Searching crystals that contain germanium for a chosen density

Among 11 crystals that contain germanium, we looked for one with a density of 6.3 g/cm³, allowing 0.2 g/cm³, and evaluated the candidates one by one with r2SCAN in VASP. The table gives the known mean atomic mass of every candidate.

```
candidate	mean atomic mass (u)
Ge2Pb5C3 (P3m1)	121.7
La2Pt2SiGe (Pmm2)	128.1
Sr2SiGeO6 (Pmma)	37.2
VW3Si7Ge (Cm)	72.6
CoGe (CsCl type)	65.8
Si3Ge5Sn4 (Cm)	76.9
Ni4Pd3SiGe4 (I4mm)	72.7
Ta2AlGe (Immm)	115.4
HfTiGe2O6 (Amm2)	46.8
GeSn2C (Cm)	80.5
LuYSiGeO7 (P1)	43.3
```

For crystals that contain germanium, earlier results show a higher density mostly where the mean atomic mass is higher, so this trend guides the search.

The search began with Ge2Pb5C3, with a result of 8.4 g/cm³.

This is too high, so we turned to a crystal with a lower mean atomic mass: GeSn2C, whose mean atomic mass is 80.5 u, gives 6.2 g/cm³.

This is within the tolerance, so the crystal sought has been found after two runs.